Of 15 crystals that contain aluminium, one is sought whose minimum direct gap is 1.135 eV, within 0.200 eV. Runs use LAK in VASP, one candidate after another.

The table lists the volume per atom for each candidate, taken from earlier calculations.

| candidate | volume per atom (Å³) |
|---|---|
| AlHO2 (Pa-3) | 6.79 |
| Al2InN3 (P3m1) | 12.30 |
| AlGaPN (P3m1) | 15.51 |
| AlB2PN2 (P3m1) | 9.68 |
| AlInAs2 (P-4m2) | 26.51 |
| Sc2AlInO6 (R3) | 11.38 |
| ScAlN2 (P-6m2) | 11.97 |
| AlInP2 (P-4m2) | 23.50 |
| Al3Ga2InN6 (P31m) | 11.77 |
| TaAlO4 (Cmmm) | 10.47 |
| AlAuS2 (P-3m1) | 18.51 |
| Al6P5N (P31m) | 18.59 |
| ScAl2InO6 (P-3m1) | 10.81 |
| Al3GaSb3P (Cm) | 27.98 |
| AlGaIn2N4 (P3m1) | 13.62 |

For crystals that contain aluminium, earlier results link a larger volume per atom with a smaller minimum direct gap in most cases. That trend steers the choice of candidate.

1. The search starts with AlB2PN2, whose minimum direct gap comes out at 1.971 eV.
2. Too high. The next candidate should have a larger volume per atom, so AlGaIn2N4 (13.62 Å³) is tried. It gives 1.067 eV.

This is the crystal in question, and the search ends.